## Determination of the biaxial strain in the (0001) plane at which Pt3Te2Se4 (P3m1) attains a given strain normal to the plane

Calculations with rev-vdW-DF2 in VASP 6.6.1 are used to determine the biaxial strain in the (0001) plane at which the strain normal to the plane of Pt3Te2Se4 (P3m1) equals -1.271 %, within 0.300 %. Calculations can be carried out at the following settings only: -2, -1, +1 and +2 %.

A starting value of 1.519 % is obtained at -1 %.
It is known that a crystal that is stretched in a plane usually gets thinner across it. With the current value too high, the setting is therefore moved to +1 %, and -1.443 % is obtained.
This value is accepted, as it lies within the tolerance of the target.
Interpolation between the calculated points places exactly -1.271 % at roughly +0.88 %.